**The lattice parameter a of La2Zr2O7 (Fd-3m) as a function of share of La replaced by Y**

To establish the share of La replaced by Y that gives La2Zr2O7 (Fd-3m) a lattice parameter a of 10.61 Å, within 0.02 Å, a series of r2SCAN calculations is run in VASP 6.6.1. Calculations are available only at 0, 25, 50, 75 and 100 %.

A first calculation at 25 % yields 10.74 Å.

The value lies above the target, but with only one point the direction in which to proceed is undetermined. A run at 50 % gives 10.66 Å.

A straight line through the two most recent results suggests the target near 66 %. The closest available setting is at 75 %, and there the value is 10.58 Å.

The target of 10.61 Å lies between the results for 50 % and 75 %, which are neighbouring settings, but neither result is within the tolerance. The closer of the two is 75 %, with 10.58 Å. Linear interpolation between the two results reaches the target at about 66 %.